## Work function of PtTe (NiAs type) as a function of thickness of a film with (10-10) faces

The question is what thickness of a film with (10-10) faces brings the work function of PtTe (NiAs type) to 4.767 eV, give or take 0.002 eV. It is settled by r2SCAN calculations in the unnamed code. The structures used here were relaxed in advance at the PBEsol level. The choice is restricted to 7.3, 11, 14.6 and 18.3 Å.

A first run is made at 7.3 Å. It gives 4.648 eV. Since the first run sat at the edge of the available settings and its value was too low, the remaining settings all lie on one side. Of these, 11 Å is tried next and gives 4.717 eV. The step was in the right direction but fell short. A run at 14.6 Å gives 4.761 eV. Closer, but not there yet. Going on to 18.3 Å gives 4.766 eV. This is close enough, and the search ends.